**Finding the right pressure for a chosen band gap in Mg2Zn3O5 (I-4m2)**

The task is to find the pressure at which Mg2Zn3O5 (I-4m2) has a band gap of 1.54 eV, within 0.01 eV, using LDA calculations in CP2K. The search is confined to 0, 3, 6 and 12 GPa, as these are the only settings at which runs can be made.

A first calculation is made at 0 GPa. It returns 1.48 eV. A shortfall at the very edge of the range tells us where not to look. The search therefore continues on the one remaining side with 6 GPa, which returns 1.59 eV. A straight line through the last two runs reaches the target at about 3.3 GPa. The nearest available setting is 3 GPa, which gives 1.54 eV. At 3 GPa, with 1.54 eV, the target of 1.54 eV is reached within the tolerance.